# Locating the pressure that yields the required volume per atom in Si7Ge (Cmm2)

At which pressure does the volume per atom of Si7Ge (Cmm2) come to 21.21 Å³, within 0.06 Å³? Calculations with PBE, run in CP2K 2026.2, are used to find out. The settings open to calculation are limited to 0, 1.5, 3 and 4.5 GPa.

A first run at 0 GPa yields 22.00 Å³.
At this stage the result is too high. It is known that pressure lowers the volume per atom, so the search moved to 3 GPa, which gave 21.21 Å³.
That is close enough to the target of 21.21 Å³, and the search stops after two runs.